This search asks which of 11 films with (0001) faces reaches a work function of 3.19 eV, within 0.06 eV. We use PBEsol in Quantum ESPRESSO 7.5 and calculate one candidate at a time. Before starting, it helps to look at the mean nearest-neighbour distance of the candidates, which earlier calculations have already provided.

| candidate | crystal structure | film | mean nearest-neighbour distance (Å) |
|---|---|---|---|
| ReW2Mo4(0001) | – | 13 Å, Re at the surface | 2.603 |
| VSi2(0001) | P6_422 | 12.6 Å | 2.465 |
| TiNiO3(0001) | R-3 | 9.0 Å | 1.840 |
| Ti(0001) | – | 12 Å, Ti at the surface | 2.747 |
| Zr6SiCN2(0001) | – | 10 Å, Si at the surface | 2.268 |
| Cu9Au2Pt(0001) | P-3m1 | 12.8 Å | 2.575 |
| Nb2WMo2(0001) | R-3m | 9.2 Å | 2.617 |
| Rh(0001) | – | 11 Å, Rh at the surface | 2.640 |
| LaY(0001) | – | 11 Å, La at the surface | 3.504 |
| TaGe2(0001) | P6_222 | 6.7 Å | 2.643 |
| ScCd3(0001) | P6_3/mmc | 12.0 Å | 2.995 |

Among films with (0001) faces, earlier results show that the work function is mostly smaller when the mean nearest-neighbour distance is larger. This guided which candidate we tried.

We start with TiNiO3(0001). Its work function is 5.41 eV.

That lies above the target, so we move to ScCd3(0001), which has a larger mean nearest-neighbour distance of 2.995 Å. The calculation gives 3.96 eV.

We need to bring the value down, so the next crystal should have a larger mean nearest-neighbour distance. We pick LaY(0001) (3.504 Å) and get 3.20 eV.

With this result the crystal meets the requirement, and the search stops.